Target: a density of 7.79 g/cm³ for AlGaCo2 (P4/mmm), within 0.01 g/cm³. The setting to vary is the biaxial strain in the (100) plane. All runs use PBEsol in GPAW 26.7.0. Only -0.8, 0, +0.8 and +1.6 % can be used. Other settings are not available for runs.

The first run is at 0 %. It gives 7.75 g/cm³. The value so far is too low. It is known that stretching a crystal usually lowers its density. The next setting is therefore -0.8 %. It gives 7.79 g/cm³. The result meets the target of 7.79 g/cm³ within the tolerance. The search stops after two runs.